Which of 11 crystals that contain titanium has a bulk modulus of 227.03 GPa, within 4.00 GPa? To answer this, we run PET-OMat-S calculations in UPET, one candidate at a time.

The table below lists the volume per atom for each candidate, taken from earlier calculations.

| candidate | structure | volume per atom (Å³) |
|---|---|---|
| TiAlNiRu | P4mm | 13.55 |
| ZrTiNb2Si8 | C222 | 15.06 |
| TiWAs2 | Imm2 | 16.64 |
| Ti2AlMo | P4/mmm | 16.20 |
| Ti3Pt3SiGe2 | P3m1 | 17.62 |
| TiPt2Mo5 | P-4m2 | 15.69 |
| TiVMoC2 | R3m | 11.22 |
| Ti2VSiC4 | P3m1 | 12.12 |
| TiTaN2 | Imm2 | 10.35 |
| TiFePdSi2 | I-4m2 | 14.21 |
| ZrTi5N6 | C2/m | 10.09 |

The choice follows a trend from earlier results. In crystals that contain titanium, the bulk modulus is mostly lower when the volume per atom is larger.

The search opens with ZrTiNb2Si8, which gives 150.97 GPa. To raise the result, we look for a crystal with a smaller volume per atom. TiVMoC2, at 11.22 Å³, gives 225.33 GPa. That is close enough to 227.03 GPa, and the search ends with this crystal.